This section determines the pressure at which the lattice parameter c of AlB3PN3 (Imm2) reaches 5.009 Å, within 0.002 Å, using GFN1-xTB calculations in tblite. Runs can be carried out at 0, 1.5, 3, 4.5 and 6 GPa, and at no other setting.

The search begins at 0 GPa, where the result is 5.052 Å. The value obtained so far is too high. Since pressure usually shortens the lattice parameters, the next run uses 3 GPa, which gives 5.030 Å.

A straight line through the last two runs reaches the target at about 5.9 GPa. The nearest available setting is 6 GPa, which gives 5.010 Å. With the result inside the tolerance, the search is complete after three runs.